**Target density of states near the Fermi level: a search through crystals that contain niobium**

Among 15 crystals that contain niobium, one with a density of states near the Fermi level of 0.54 states/eV per atom is sought. The tolerance is 0.03 states/eV per atom. Calculations use PBE in SIESTA and cover one candidate per run.

For each candidate, the volume per atom was calculated earlier. The table below collects these values.

```
candidate   structure  volume per atom (Å³)
Ti2Nb2CN3        Cmmm                10.472
Ti2Nb3N5       I4/mmm                10.441
Nb4BPS2         P-3m1                15.143
NbVN2            Pmm2                 9.893
Nb2V3Mo3         Pmm2                15.554
NbCr2WN2         P4mm                11.063
NbS2         I4_1/amd                19.387
Nb2Si3C5          R3m                12.124
NbW3       Cu3Au type                17.002
Nb2N        CdI2 type                13.837
NbRuN            P3m1                13.019
Zr2NbN3         P-3m1                11.757
Ta3Nb2C5         C2/m                11.267
NbB              Cmcm                11.494
NbMo2            Fmmm                16.555
```

Earlier results cover crystals that contain niobium. Within this group, the density of states near the Fermi level is mostly higher when the volume per atom is larger. This trend guides the next choice.

First, Nb2Si3C5 is tried. Its density of states near the Fermi level is 0.37 states/eV per atom. The last result is too low. A crystal with a larger volume per atom is next. This is Nb2N, with a volume per atom of 13.837 Å³. It gives 0.40 states/eV per atom. Since the value is too low, Nb4BPS2 follows. Its volume per atom of 15.143 Å³ is larger. The calculation gives 0.51 states/eV per atom. Its value meets the target of 0.54 states/eV per atom within the tolerance. The search stops with this crystal.